We search 10 crystals of space group P-3m1 for a mean nearest-neighbour distance of 2.180 Å, within 0.020 Å. One candidate is calculated at a time, with r2SCAN in the unnamed plane-wave code.

The mean atomic mass is already known for each candidate:

| candidate | mean atomic mass (u) |
|---|---|
| HfTi2C3 | 51.71 |
| InBP2 | 46.89 |
| Ti4Mo2CN | 51.17 |
| SrZn2P2 | 56.07 |
| Ba3Zr2HfO9 | 61.13 |
| LaIn2N3 | 68.43 |
| ZrCrN2 | 42.81 |
| GeSn | 95.67 |
| Nb2VC3 | 45.46 |
| BaCd2P2 | 84.82 |

Among crystals of space group P-3m1, a higher mean atomic mass mostly goes with a larger mean nearest-neighbour distance. Earlier results show this, and the search uses it.

Candidate 1 is SrZn2P2, with a result of 2.572 Å. Above the target, so we move to a lower mean atomic mass. ZrCrN2 has 42.81 u and gives 2.176 Å. The search is complete. This is the crystal it was looking for.